Among 14 crystals that contain beryllium, we seek one with a band gap of 2.03 eV ± 0.10 eV, computing candidates in turn with r2SCAN using VASP.

From earlier calculations, the candidates have the following formation energies:

| candidate | formation energy (eV/atom) |
|---|---|
| Be2Ge (antifluorite) | 0.2231 |
| Lu2BeP2S (P-6m2) | −1.1932 |
| BeCu2SnSe4 (Aem2) | −0.4175 |
| Zn2BeS3 (R3m) | −1.0207 |
| TaBe12 (I4/mmm) | −0.1520 |
| BeGeTeC (I2_12_12_1) | 0.3983 |
| BeInAs (P6_3/mmc) | −0.0256 |
| Be3CuS4 (P-43m) | −0.9112 |
| Mg3BeSe4 (P-43m) | −1.2912 |
| MnBe3Se4 (P-43m) | −0.8754 |
| Be2GeSnSb4 (I-4) | −0.0026 |
| BeIn2P2S (P-6m2) | −0.1589 |
| Be4CdS5 (R3m) | −1.0401 |
| BeO (zinc blende) | −3.0058 |

For crystals that contain beryllium, earlier results link a higher formation energy mostly to a smaller band gap. This guides the selection. For BeIn2P2S, the first candidate, the band gap is 0.47 eV. To raise the result, the next candidate has a lower formation energy: MnBe3Se4 at −0.8754 eV/atom, yielding 2.02 eV. This crystal meets the target of 2.03 eV, ending the search after two runs.